Matching a wanted effective hole mass across crystals of 5 elements

Which of 13 crystals of 5 elements reaches an effective hole mass of 1.2 mₑ, within 0.1 mₑ? To answer this, the effective hole mass is computed with PBEsol in CP2K for one candidate at a time. Earlier calculations already provide the band gap for every candidate, and these values are collected in the following table.

```
candidate      structure  band gap (eV)
ZrSi2GeN4O2           P1           3.27
Y2Sc3Al3InN9        P31m           0.94
LaY3Ta2Nb2O16         C2           3.58
SrZrHfPbO6           R3m           3.48
K2Li2HfTiN4        I-42m           2.09
CdCuAgSiS4           I-4           0.75
LaLuTaNbO8            P2           3.44
La3YTa2Nb2O16         C2           3.62
Ge3Sn2TeSe2S2         Cm           0.37
Cd2SiGeAs2P2          C2           0.59
Zn2Cd2Te2SeS        Amm2           0.38
NaLaZrHfO6            Cm           3.86
LaNbSiGeO8         I-4m2           2.45
```

Among crystals of 5 elements, earlier results show that those with a larger band gap mostly have a larger effective hole mass. This guides the choice of the next candidate.

For LaY3Ta2Nb2O16, the first crystal calculated, the effective hole mass is 1.9 mₑ. Since the result lies above the target, a crystal with a smaller band gap is taken next: LaNbSiGeO8, at 2.45 eV, which gives 1.2 mₑ. The result matches the target of 1.2 mₑ within the tolerance, so the search stops with this crystal.